We wish to identify which of 10 crystals of four elements comes within 20.0 cm⁻¹ of a maximum zone-centre phonon frequency without LO shift of 1010.6 cm⁻¹. Each candidate is calculated separately in UPET with PET-MAD-S 1.6.

The following table gives the mean nearest-neighbour distance for every candidate. These values were obtained in earlier calculations.

| candidate | mean nearest-neighbour distance (Å) |
|---|---|
| ZrVSiGe (Pm) | 2.53 |
| Ti2TaNbRu4 (Pmmm) | 2.69 |
| Ga2InBi2P (P3m1) | 2.60 |
| Ga4InAsP4 (R3m) | 2.39 |
| TaCr3CN3 (P3m1) | 2.05 |
| MgCd3SeS3 (Pm) | 2.52 |
| B4As2PN (R3m) | 1.86 |
| Zr2Hf2C3N (R3m) | 2.30 |
| AlGa3Sb3P (Pmm2) | 2.57 |
| MgZn2BeTe4 (P3m1) | 2.59 |

It helps to know a trend seen in earlier results for crystals of four elements: a larger mean nearest-neighbour distance usually comes with a lower maximum zone-centre phonon frequency without LO shift. We rely on this trend when picking candidates.

For the first run we choose ZrVSiGe, and obtain 396.7 cm⁻¹. This is too low, so we next choose a crystal with a smaller mean nearest-neighbour distance: B4As2PN, whose mean nearest-neighbour distance is 1.86 Å. It gives 1002.0 cm⁻¹. This crystal therefore meets the target of 1010.6 cm⁻¹, and the search is complete. It took two runs.